### Finding a crystal with a chosen minimum optical phonon frequency among crystals that contain aluminium

The question here is which of 8 crystals that contain aluminium has a minimum optical phonon frequency of 229.70 cm⁻¹, within 4.00 cm⁻¹. The minimum optical phonon frequency is calculated one candidate at a time with PBEsol in VASP 6.6.1.

The following table lists the bulk modulus of each candidate, taken from earlier calculations.

| candidate | structure | bulk modulus (GPa) |
|---|---|---|
| Al4CoPtRu2 | P4/mmm | 209 |
| NbAl3 | I4/mmm | 134 |
| Al6TeO12 | R-3 | 223 |
| Al2CdS4 | I-4 | 41 |
| Al2CoAg | P4/mmm | 137 |
| ZnAl2Te4 | I-4 | 34 |
| TaAl3 | P4/mmm | 114 |
| Zr4AlSiN2 | P-6m2 | 162 |

For crystals that contain aluminium, previous results indicate that the minimum optical phonon frequency is mostly higher where the bulk modulus is higher. This trend is used to choose candidates.

We start with Al2CdS4, which gives 86.79 cm⁻¹. To bring the value up, we go to a higher bulk modulus. The candidate Al4CoPtRu2, at 209 GPa, gives 84.98 cm⁻¹. Contrary to the rule of thumb, Al4CoPtRu2 lies further from the target than before. So the bulk modulus does not decide alone, and we go on. Since the value is too low, the next candidate is Al6TeO12, with a higher bulk modulus of 223 GPa. Its result is 227.96 cm⁻¹. This is the crystal that was looked for, so the search ends here.